### Search among crystals that contain hydrogen for a given density

Which of 11 crystals that contain hydrogen has a density within 0.50 g/cm³ of 15.14 g/cm³? Candidates are calculated one by one with PBE in the unnamed plane-wave code. The mean atomic mass is already known for every candidate and is listed below.

| candidate | mean atomic mass (u) |
|---|---|
| BaH (Pnma) | 69.17 |
| MgMoH4 (P4/mmm) | 20.71 |
| LiH2 (Immm) | 2.99 |
| Os3H2 (P6/mmm) | 114.54 |
| ZrGaH3 (P6/mmm) | 32.79 |
| GaH6 (P-62m) | 10.82 |
| Rb2H3 (R-3m) | 34.79 |
| SnH (P2/m) | 59.86 |
| Hf3H4 (I4/mmm) | 77.07 |
| Mg4H (Cmmm) | 19.65 |
| BaHfH6 (Amm2) | 40.23 |

In earlier results for crystals that contain hydrogen, the mean atomic mass and the density mostly rise together: a higher mean atomic mass comes with a higher density. This is used to select candidates.

The search starts with GaH6, which gives 1.62 g/cm³. Since the value is below the target, a crystal with a higher mean atomic mass is chosen next. This is Hf3H4 (77.07 u), which gives 11.62 g/cm³. The result is too low, so the next candidate has a higher mean atomic mass: Os3H2, at 114.54 u. It gives 17.87 g/cm³. Result of the search: no match. To meet the target of 15.14 g/cm³, the wanted crystal should have a mean atomic mass between 77.07 u and 114.54 u, judging from the computed values and the rule used to choose candidates. No untried candidate lies in this range. The best result was 17.87 g/cm³, for Os3H2.